A crystal with an electron affinity of 2.325 eV, to within 0.100 eV, is to be found among 11 films with (110) faces. Each candidate is calculated in turn with rSCAN in GPAW. The crystal structures had been relaxed with PBEsol before these calculations. The band gap of each candidate, known from earlier calculations, is listed in the following table.

| candidate | crystal structure | film | band gap (eV) |
|---|---|---|---|
| Na2Te(110) | antifluorite | 10.2 Å | 2.6 |
| ZnSnAs2(110) | I-42d | 6.2 Å | 0.1 |
| LiH(110) | rock salt | 7.0 Å | 3.4 |
| GaCuSe2(110) | I-42d | 7.9 Å | 1.4 |
| SiGe(110) | zinc blende | 11.7 Å, H-capped | 1.2 |
| Ge(110) | diamond | 8.0 Å, H-capped | 1.2 |
| GaP(110) | zinc blende | 7.7 Å | 1.5 |
| AlP(110) | zinc blende | 5.8 Å | 0.6 |
| LiCl(110) | rock salt | 5.4 Å | 5.3 |
| CdTe(110) | zinc blende | 11.4 Å | 1.7 |
| GeS2(110) | I-42d | 9.8 Å | 2.3 |

Among films with (110) faces, a larger band gap has mostly been found together with a smaller electron affinity in earlier results, and the selection was guided accordingly.

For the first candidate, GaP(110), a value of 4.224 eV is found. With the result too high, LiH(110) is taken next, as its band gap of 3.4 eV is larger. It gives 1.025 eV. A straight line through the last two results puts the target at a band gap of about 2.6 eV. Of the remaining candidates, Na2Te(110) comes closest with 2.6 eV, and it gives 2.374 eV. The target 2.325 eV is thereby met, so this crystal was taken as the one looked for.